ZrWN2 (P-6m2) and strain along [0001] under uniaxial stress: a step-by-step search for a wanted volume per atom

In this example we want to find the strain along [0001] under uniaxial stress at which the volume per atom of ZrWN2 (P-6m2) comes to 10.957 Å³, within 0.009 Å³. We answer this with calculations using PBEsol in VASP. Only 0, +1, +2 and +3 % are available as settings for the runs, and any answer must be chosen from among them.

To get started, we calculate at 0 % and obtain 10.783 Å³.

With a value that is too low, we can use what physics tells us to pick the next setting. In this case stretching a crystal usually gives it more volume, which points toward +2 %, and that setting gives 10.898 Å³.

The last two runs define a straight line that crosses the target at around +3.0 %. At +3 %, the closest setting to that, the result is 10.959 Å³.

The result lies within the tolerance, which means the search is finished. Reaching 10.957 Å³ took three runs.